# Tuning the electron affinity of Si2GeSn (R3m) by thickness of a hydrogen-capped film with (11-20) faces

The aim was to find the thickness of a hydrogen-capped film with (11-20) faces at which the electron affinity of Si2GeSn (R3m) came to 2.8 eV, within 0.1 eV. The runs used r2SCAN in VASP. Only a fixed set of settings was available for the simulations: 4.1, 6.2, 8.3 and 10.3 Å.

The initial run was made at 8.3 Å and gave 3.3 eV. The first value was too high. Without knowing which way to move, we ran a second calculation at 6.2 Å, which gave 3.1 eV. The change was in the right direction but too small, so 4.1 Å was tried next and gave 2.8 eV. This matched 2.8 eV closely enough, and the search was complete.